Question: which of 15 crystals that contain calcium reaches an elastic constant C12 of 84.95 GPa, within 3.00 GPa? I answer it one calculation at a time, with r2SCAN in the unnamed code.

Each candidate's mean nearest-neighbour distance, taken from earlier calculations, is shown below.

```
candidate	structure	mean nearest-neighbour distance (Å)
CaAl2	cubic Laves	2.99
Ca2AlAgTe4	I-42m	2.77
Ca6AuSiN2	Fm-3m	2.60
Ca2ScBiO6	R-3	2.13
BaCaSn2O6	P4/mmm	2.19
BaCaHf2O6	P4/mmm	2.23
CaHf2PbO6	P4/mmm	2.22
CaMgTi2P4	P4/mmm	2.60
CaB6	Pm-3m	1.87
Ca4BiPO	I4mm	2.59
CaSn3Se4	Pm-3m	3.00
SrCaSn2O6	P4/mmm	2.18
Ca4BiSbO	I4mm	2.71
Ca2CdHgS4	P3m1	2.60
SrCa2F6	P-3m1	2.36
```

Among crystals that contain calcium, a larger mean nearest-neighbour distance has mostly gone with a lower elastic constant C12 in earlier results. This guides my choice.

I start with SrCa2F6. Its elastic constant C12 comes out at 57.20 GPa. Too low a result was obtained, and the next candidate, Ca2ScBiO6, was picked for its smaller mean nearest-neighbour distance of 2.13 Å. Its result is 115.20 GPa. A linear estimate gives a mean nearest-neighbour distance of about 2.25 Å. Among the remaining candidates, BaCaHf2O6 is closest with 2.23 Å. It gives 87.00 GPa. Done: BaCaHf2O6, with 87.00 GPa.